### TiAl (P4/mmm): setting the shortest interatomic distance by isotropic strain

Calculations with PBEsol, run in the unnamed code, are used to find the isotropic strain at which TiAl (P4/mmm) has a shortest interatomic distance of 2.767 Å to within 0.006 Å. Only the following settings can be calculated: -3, -2.5, -2, -1.5, -1, -0.5, 0, +0.5, +1, +1.5, +2 and +3 %.

A first run at 0 % yields 2.796 Å. With the result too high and given that stretching the lattice lengthens the bonds, the search moves to −2.5 %: 2.726 Å.

From the last two runs, a linear estimate places the target at roughly −1.04 %. The run at −1 %, the nearest setting, yields 2.768 Å. That meets the target of 2.767 Å within the tolerance, and the search stops after three runs.